This study seeks the strain along [110] under uniaxial stress that brings the minimum direct gap of ZrHfO4 (P-4m2) to 4.24 eV, within 0.02 eV, by means of PBEsol calculations with VASP. Calculations could be carried out only at 0, +1, +2 and +3 %.

We begin at 0 %, which gives 4.32 eV.

A result that is too high at the outermost setting leaves only one direction open. The subsequent run therefore used +1 %, for which the value was 4.24 eV.

The value thus meets the target of 4.24 eV within the stated tolerance, and the search ends here after two runs.